## Finding the pressure that gives ZnO (wurtzite) a desired elastic constant C44

The question here is at which pressure the elastic constant C44 of ZnO (wurtzite) reaches 27.1 GPa, within 0.7 GPa. Calculations with PBEsol in Quantum ESPRESSO are used to answer it. Calculations are available only at the following settings: 0, 4, 8 and 12 GPa.

Starting at 0 GPa, the result is 35.3 GPa. Starting at the limit of the range, the first run gave too high a value. The remaining settings all lie on one side of it. Of these, 4 GPa comes next. Its run gives 32.3 GPa. A linear estimate from the last two points puts the target near 10.9 GPa, so we run at 12 GPa, the closest setting, and obtain 25.9 GPa. The target lies between the results at 4 GPa and 12 GPa, so we try 8 GPa, which lies between them. It gives 29.2 GPa. Neither 8 GPa nor 12 GPa gives a result within the tolerance, although the target of 27.1 GPa lies between their results. Since they are neighbouring settings, there is nothing left to try. We report 12 GPa as the closest, with 25.9 GPa, and note that a straight line between the two results reaches the target near 10.5 GPa.